### Control of the lattice parameter c of LiInCl4 (R-3m) by pressure

We sought the pressure at which the lattice parameter c of LiInCl4 (R-3m) reaches 18.6598 Å, within 0.1000 Å, using PET-OMAD-S calculations in UPET. Only the settings 0, 2, 4 and 6 GPa can be computed.

The starting point was 0 GPa, which gave 19.1808 Å. So far the result is too high. It is known that pressure usually shortens the lattice parameters. The search therefore moves to 4 GPa. There the value is 18.1174 Å.

A straight line through the last two runs reaches the target at about 2.0 GPa. The nearest available setting is 2 GPa, which gave 18.6610 Å. This lies within the tolerance of the target value. No further runs are needed.